**Searching crystals that contain fluorine for a wanted shear modulus**

The question is which of 9 crystals that contain fluorine has a shear modulus of 29.93 GPa, within 0.90 GPa. The shear modulus is calculated with SevenNet-0 in SevenNet, one candidate at a time.

Previous calculations provide the volume per atom for all candidates, as follows:

\begin{tabular}{lrr}
\hline
candidate & structure & volume per atom (Å³) \\
\hline
BePdF6 & R-3 & 11.042 \\
Na2AlNiF7 & Imma & 12.249 \\
Sr3PbF8 & Pm-3m & 17.050 \\
Ag2F & CdI2 type & 15.596 \\
LiZnF3 & Pnma & 10.788 \\
CaHfO2F2 & R3m & 12.472 \\
Mg3CdH6F2 & Amm2 & 11.383 \\
Cd3Br3ClF2 & Fmm2 & 30.623 \\
CsTlPb2F6 & R3 & 22.549 \\
\hline
\end{tabular}

Earlier results for crystals that contain fluorine show that those with a larger volume per atom mostly have a lower shear modulus. I used this to choose the candidates. First candidate: Sr3PbF8, giving 28.41 GPa. Below the target. Ag2F has a smaller volume per atom, 15.596 Å³, and gives 18.67 GPa. Contrary to expectation from volume per atom, the result for Ag2F lies further from the target. The search continues with another candidate. Since the value is too low, the next choice is LiZnF3, whose volume per atom is smaller at 10.788 Å³. The result is 30.77 GPa. So the answer is LiZnF3: its value of 30.77 GPa is close enough to 29.93 GPa.